Which strain along [11-20] under uniaxial stress gives MoSe2 (R3m) a minimum direct gap of 1.433 eV, allowing 0.004 eV? The answer comes from calculations with rVV10, run in the unnamed code. Runs can only be done at -3, -2, -1 and 0 %. Nothing in between is available.

We start at 0 % and obtain 1.371 eV.
Run 1 was at an end of the available range. The value was too low. The search continues on the one remaining side. Setting −1 % gives 1.410 eV.
A straight line through the last two runs reaches the target at about −1.6 %. The nearest available setting is −2 %, which gives 1.432 eV.
The target of 1.433 eV is met within the tolerance, and the search finishes after three runs.

For reference, the runs are collected here in the order in which they were carried out.

```
strain (%)  minimum direct gap (eV)
0                             1.371
−1                            1.410
−2                            1.432
```